The ionisation energy of 8 films that contain selenium is to be calculated with PBE in CP2K, one candidate at a time, until one meets 4.4 eV within 0.1 eV. All structures had previously been relaxed with PBEsol, a different method from the one used for the properties.

Values of the band gap from earlier calculations are available for all candidates and appear in the table that follows.

```
candidate          crystal structure                     film  band gap (eV)
Pb5TeSe2S2(11-20)               R-3m                    4.3 Å           1.50
HgSe(10-10)                   P3_121                   13.5 Å           0.92
Pb5Se2S3(11-20)                 R-3m                    4.2 Å           1.66
Pb4TeSe2S(110)                  P4mm                    9.2 Å           0.49
ZnSe(11-20)                 wurtzite                    6.0 Å           2.36
Pb4SeS3(11-20)                  R-3m                    4.2 Å           1.68
Hf2SeO3(001)                       –  10 Å, Se at the surface           2.31
PdPtSe4(010)                  P2_1/c                    5.9 Å           0.95
```

For films that contain selenium, earlier results indicate that the ionisation energy is mostly higher where the band gap is larger, and the search made use of this. The first calculation, for Pb5TeSe2S2(11-20), yields 4.7 eV. The value exceeds the target, so the next candidate has a smaller band gap. This is PdPtSe4(010), with 0.95 eV, and it gives 5.2 eV. The result for PdPtSe4(010) runs against the rule of thumb and away from the target, indicating that the band gap does not fully determine it. The search proceeds. Since the result lies above the target, we turn to a crystal with a smaller band gap, namely Pb4TeSe2S(110) (0.49 eV), which yields 4.4 eV. That places it within the tolerance, and the search concludes after three runs.